We look for the biaxial strain in the (001) plane that brings the strain normal to the plane of TaFeSb (half-Heusler) to 0.633 % within 0.060 %, using PBEsol in VASP 6.6.1. Runs are possible at -1, -0.5, +0.5 and +1 %, and at no other setting.

A first run at +1 % returns -0.603 %. We know that a crystal that is stretched in a plane usually gets thinner across it. With the current value too low, this points to +0.5 %, which yields -0.306 %. A straight line through the last two runs reaches the target at about -1.08 %. The nearest available setting, -1 %, gives 0.642 %. With this run the target 0.633 % is met within the tolerance. The search is complete after three runs.

Below, the runs appear in the order in which we perform them.

| strain (%) | normal strain (%) |
|---|---|
| 1 | -0.603 |
| 0.5 | -0.306 |
| -1 | 0.642 |